To find the biaxial strain in the (100) plane that gives BaCuPbO4 (I4mm) a density of 7.921 g/cm³ within 0.010 g/cm³, I ran a series of PBEsol calculations with VASP. I could run the calculations only at the following settings: 0, +0.75, +1.5 and +2.25 %.

My first calculation was made at +1.5 % and gave 7.995 g/cm³. It is known that stretching a crystal usually lowers its density. Because the current value was too high, this pointed to +2.25 % as the next setting, and the run there gave 7.914 g/cm³. This is within the tolerance, so the search ended there after two runs.